### Which biaxial strain in the (0001) plane gives Zn2CdHgS4 (P3m1) the wanted volume per atom

The question is at which biaxial strain in the (0001) plane the volume per atom of Zn2CdHgS4 (P3m1) reaches 23.52 Å³, within 0.06 Å³. I answered it with PBE calculations in GPAW 26.7.0. We can only run the calculations at -2, -1, 0, +1 and +2 %.

The first run, at -1 %, gives 22.89 Å³.

The value so far is too low. Since stretching a crystal usually gives it more volume, the next run was 0 %, which gave 23.20 Å³.

The linear estimate from the last two runs is about +1.0 %. The closest setting available is +1 %, giving 23.50 Å³.

That is close enough to 23.52 Å³, so no further runs are needed.